## Which of the films that contain yttrium has the surface energy we are after?

We have 10 films that contain yttrium and want one whose surface energy is 1.03 J/m², give or take 0.02 J/m². The surface energy is calculated with the unnamed plane-wave code at the r2SCAN level, one crystal at a time.

The table below lists the mean nearest-neighbour distance of each candidate, taken from earlier calculations.

| candidate | crystal structure | film | mean nearest-neighbour distance (Å) |
|---|---|---|---|
| YP5(001) | P2_1/m | 5.2 Å | 2.2443 |
| YScSb(100) | P4/nmm | 4.3 Å | 3.0385 |
| YNi2B2C(100) | I4/mmm | 7.0 Å | 1.8251 |
| YAlO3(11-20) | R-3c | 8.0 Å | 1.9270 |
| Y4InAgHg2(11-20) | R-3m | 12.9 Å | 3.1206 |
| LaYO3(001) | C2/m | 5.7 Å | 2.2704 |
| YPtSb(110) | half-Heusler | 9.2 Å | 2.7551 |
| LaY3O6(11-20) | P3m1 | 7.4 Å | 2.1976 |
| YSc2In2N5(010) | Imm2 | 6.9 Å | 2.2714 |
| Y2Ni2Ge(100) | Immm | 8.2 Å | 2.5592 |

Among films that contain yttrium, a larger mean nearest-neighbour distance has mostly gone with a lower surface energy in earlier results, and this helps us decide what to try next.

We start with LaYO3(001), whose surface energy comes out as 0.80 J/m². We are below the target, so we go to YAlO3(11-20), whose mean nearest-neighbour distance is smaller at 1.9270 Å. This gives 1.51 J/m². Fitting a straight line to the last two results, we expect the target near a mean nearest-neighbour distance of 2.1592 Å. We try LaY3O6(11-20), the nearest remaining candidate at 2.1976 Å, and get 1.33 J/m². The result is above the target, so the next candidate should have a larger mean nearest-neighbour distance. We choose YP5(001), with 2.2443 Å, and get 1.02 J/m². This is within the tolerance, so this crystal is the one we were looking for.